# Adjustment of biaxial strain in its plane toward a set minimum direct gap for W3TeS5 (single layer)

The target was a minimum direct gap of 1.93 eV for W3TeS5 (single layer), within 0.02 eV, reached by varying the biaxial strain in its plane. The calculations used PBEsol in GPAW. Runs were possible only at -0.75, 0, +0.75 and +1.5 %.

At +1.5 %, the first run gave 1.62 eV. Run 1, at the end of the range, fell short of the target. The search therefore continued on the one remaining side with 0 %, which gave 1.83 eV. A straight line through the two latest runs gave about -0.71 % for the target, so the next run was at -0.75 %, the closest available. It gave 1.93 eV. That met the target of 1.93 eV within the tolerance, which closed the search.

For reference, each run is listed below in order of execution.

```
strain (%)	minimum direct gap (eV)
1.5	1.62
0	1.83
-0.75	1.93
```